**The density of LaLuY2O6 (P3m1) and the biaxial strain in the (0001) plane that delivers it**

We set out to find which biaxial strain in the (0001) plane gives LaLuY2O6 (P3m1) a density of 7.015 g/cm³, within 0.007 g/cm³, by calculating with PBE in VASP. Only certain settings are open to the calculations here, namely -2.25, -1.5, -0.75 and 0 %.

At 0 %, the starting point, the result is 6.877 g/cm³. Because stretching a crystal usually lowers its density, a value that is too low points towards −1.5 %. Running that setting yields 6.968 g/cm³. The linear estimate from the two latest runs is about −2.27 %. Running at −2.25 %, the nearest possible setting, gives 7.015 g/cm³. The result is within the tolerance, so the search finishes after three runs.